**Screening crystals that contain tantalum for a prescribed density of states near the Fermi level**

Among 10 crystals that contain tantalum, one is to be found whose density of states near the Fermi level equals 0.40 states/eV per atom within a tolerance of 0.02 states/eV per atom. The candidates are calculated one after another, with LAK in VASP. The geometries were taken from an earlier relaxation carried out with r2SCAN.

The mean atomic mass of each candidate is already known and is listed below.

```
candidate,structure,mean atomic mass (u)
TaNbMo2P4,Pmm2,74
TaAlW5Mo,R3m,153
Sr2TaFeO6,P4/mmm,51
Ta3NbSiC3,Immm,87
Ta2VC3,P-3m1,75
Ta4PtSnC4,P3m1,109
Ta2Cl,C2/m,132
Ta2W3,Fmmm,183
Ta2Nb3As5,R-3m,102
HfTa2C3,Immm,96
```

The selection is guided by earlier results for crystals that contain tantalum, in which a higher mean atomic mass mostly accompanies a higher density of states near the Fermi level.

A first calculation is made for Ta2Cl, giving 0.65 states/eV per atom. This is too high, so a crystal with a lower mean atomic mass is taken next: Ta2VC3, whose mean atomic mass is 75 u. It gives 0.39 states/eV per atom. The search is concluded here, as this crystal gives the required value.